This search determines the biaxial strain in the (001) plane that gives Al5Ni2Ru3 (P2/m) a mean nearest-neighbour distance of 2.5235 Å within 0.0008 Å. Each run is a MACE-MPA-0 calculation in MACE 0.3.16. The available settings are limited to -0.75, 0, +0.75 and +1.5 %.

The first run, at +1.5 %, gives 2.5383 Å.

The next run uses 0 % and gives 2.5323 Å. It was chosen because the value so far is too high and stretching a crystal usually moves its atoms apart.

Moving further in the same direction to -0.75 % gives 2.5232 Å.

The result lies close enough to the target of 2.5235 Å, so no further run is needed.